Here the task is to find, among 10 crystals that contain selenium, a crystal whose mean nearest-neighbour distance is 2.1883 Å, with a tolerance of 0.0100 Å. Each candidate is calculated separately with rev-vdW-DF2, running CP2K 2026.2. For every candidate the mean atomic mass is known in advance, as the following table shows.

<table>
<tr><th>candidate</th><th>mean atomic mass (u)</th></tr>
<tr><td>GeBi2Te2Se2 (Imm2)</td><td>129.1</td></tr>
<tr><td>Pt4Se7S (P3m1)</td><td>113.8</td></tr>
<tr><td>SeS3 (Cmc2_1)</td><td>43.8</td></tr>
<tr><td>Hg6Te3Se2S (P3m1)</td><td>148.0</td></tr>
<tr><td>WMoSe3S (P2_1/m)</td><td>91.5</td></tr>
<tr><td>SnPbSe2 (P4/mmm)</td><td>121.0</td></tr>
<tr><td>Nb2WMoSe8 (Pmm2)</td><td>91.4</td></tr>
<tr><td>BaSe3 (P-42_1m)</td><td>93.6</td></tr>
<tr><td>Ti2Sn2Se3S5 (Pm)</td><td>60.9</td></tr>
<tr><td>W2MoSe3S3 (Cm)</td><td>88.5</td></tr>
</table>

Earlier results for crystals that contain selenium show that those with a higher mean atomic mass mostly have a larger mean nearest-neighbour distance. I use this to guide my choice.

Starting with Pt4Se7S, I get 2.5295 Å. Since the value lies above the target, I choose a crystal with a lower mean atomic mass. This is Ti2Sn2Se3S5 (60.9 u), which gives 2.5138 Å. The result is too high. The next candidate should have a lower mean atomic mass, so I take SeS3, with 43.8 u, and obtain 2.1888 Å. This is close enough to the target of 2.1883 Å, so I stop here with this crystal after three runs.